# Reaching a chosen lattice parameter a in NaBH4O4 (P2_1/c) by adjusting the pressure

Using VASP at the PBE+D3(BJ) level, we search for the pressure that brings the lattice parameter a of NaBH4O4 (P2_1/c) to 6.0834 Å within 0.0050 Å. Runs are available at 0, 0.5, 1 and 2 GPa and at no intermediate values.

The first run, at 0 GPa, gives 6.1401 Å.

Physical reasoning sets the next step: pressure usually shortens the lattice parameters. As the value is too high, the search continues at 1 GPa and obtains 6.0839 Å.

Since this matches the target of 6.0834 Å within the tolerance, no further runs are needed.